Our question: which of 11 crystals of space group C2/m has a bulk modulus of 108.23 GPa, within 8.00 GPa? We calculate the bulk modulus for one candidate at a time, with PET-OMat-S in UPET. The table below lists the volume per atom for each candidate. These values come from earlier calculations.

```json
[
  {"candidate": "Ta3V2CrC6", "volume per atom (Å³)": 10.161},
  {"candidate": "TiAl6Ni", "volume per atom (Å³)": 15.038},
  {"candidate": "Fe5SnN6", "volume per atom (Å³)": 9.191},
  {"candidate": "ZrSiGe4N8", "volume per atom (Å³)": 10.632},
  {"candidate": "Pb5SeS4", "volume per atom (Å³)": 27.647},
  {"candidate": "Fe3Ni5Pt2", "volume per atom (Å³)": 11.668},
  {"candidate": "Ba5SeS4", "volume per atom (Å³)": 34.374},
  {"candidate": "LiFePd2O4", "volume per atom (Å³)": 11.282},
  {"candidate": "HfTiC2", "volume per atom (Å³)": 11.426},
  {"candidate": "Ta4Co7Ag", "volume per atom (Å³)": 13.291},
  {"candidate": "TaFePb2O6", "volume per atom (Å³)": 13.029}
]
```

Here a rule from crystals of space group C2/m helps. As the volume per atom goes up, the bulk modulus mostly goes down in these crystals. We choose accordingly.

Our first calculation is for Fe3Ni5Pt2. It gives 259.06 GPa. Above the target, so the next candidate should have a larger volume per atom. Pb5SeS4, at 27.647 Å³, gives 49.12 GPa. Since the value is too low, a crystal with a smaller volume per atom is chosen next. This is TiAl6Ni, with 15.038 Å³, and it gives 104.44 GPa. So this is the crystal that matches the target of 108.23 GPa. The search ends.